I had 11 crystals that contain silicon and wanted one with a minimum direct gap of 1.25 eV, give or take 0.05 eV. Using optB86b-vdW in VASP 6.6.1, I calculated the minimum direct gap for one candidate after another. Earlier calculations already give the formation energy of each candidate, and I have collected them in the table below.

```
candidate	formation energy (eV/atom)
CdSiAsP (I2_12_12_1)	-0.13
ZrSiO4 (R-3m)	-2.65
SiGe3 (R3m)	0.02
HfSiC2 (P6_3mc)	-0.07
Hf2SiGeO8 (Cmm2)	-2.95
MgSiAsP (I2_12_12_1)	-0.37
ZrSiC2 (P6_3mc)	-0.02
HfSiC2 (P3m1)	-0.14
TiSiC2 (P3m1)	-0.18
Be2SiSnP4 (I-4)	-0.32
SiGe (wurtzite)	0.05
```

To pick the next candidate, I leaned on a pattern seen in earlier results for crystals that contain silicon: where the formation energy is higher, the minimum direct gap is mostly smaller.

I started with SiGe, which gives 0.39 eV. The value is too low, so the next candidate has a lower formation energy: MgSiAsP, at -0.37 eV/atom, giving 1.24 eV. That meets the target of 1.25 eV, so this crystal is the one.